To find the biaxial strain in the (0001) plane at which Ti2GeC (P6_3/mmc) attains a phonon-limited resistivity at 300 K of 19.22 μΩ cm, within 0.20 μΩ cm, we performed a series of PBEsol calculations with the unnamed plane-wave code. Since runs are possible only at 0, +1, +2 and +3 %, the answer is restricted to these values.

At 0 %, the initial run gives 16.10 μΩ cm. With the first run at the edge of the range giving too low a value, the search could continue in one direction only, and the run at +2 % then gave 17.92 μΩ cm. Drawing a straight line through the last two points suggests that the target is reached at roughly +3.4 %. At the nearest available setting, +3 %, the calculation yields 19.35 μΩ cm. This value lies within the tolerance, so the search was complete after three runs.

The table below lists all of the runs described above in the order in which they were performed.

```
strain (%),resistivity from phonons at 300 K (μΩ cm)
0,16.10
2,17.92
3,19.35
```